Among 11 crystals of space group I-42m, the aim was to find one with an effective hole mass of 1.453 mₑ, within 0.050 mₑ. Each candidate was calculated separately with PBEsol in GPAW. Before the search, the band gap of each candidate was collected from earlier calculations:

| candidate | band gap (eV) |
|---|---|
| AlCd2AuTe4 | 0.43 |
| LaAl2BiO6 | 2.49 |
| TiAg4S4 | 1.19 |
| AlCd2AgTe4 | 0.87 |
| ZrHf2SnO8 | 3.71 |
| GaCd2AgS4 | 0.84 |
| Mg4Te3Se | 2.20 |
| AlCd2CuTe4 | 0.82 |
| Al4Sb2AsP | 0.62 |
| Zr2HfTiO8 | 3.43 |
| BaZrAl2O6 | 3.02 |

The choice was guided by earlier results for crystals of space group I-42m, in which a larger band gap was mostly found together with a larger effective hole mass.

For the first candidate, TiAg4S4, the effective hole mass was 1.203 mₑ.

To bring the value up, a candidate with a larger band gap was needed. The choice was Mg4Te3Se, at 2.20 eV, and its result was 0.435 mₑ.

Contrary to the rule of thumb, the result for Mg4Te3Se was further from the target. So the band gap was not all that counted, and I carried on with the search. To bring the value up, a candidate with a larger band gap was needed. The choice was ZrHf2SnO8, at 3.71 eV, and its result was 1.454 mₑ.

The result was within the tolerance, so this crystal was the one looked for.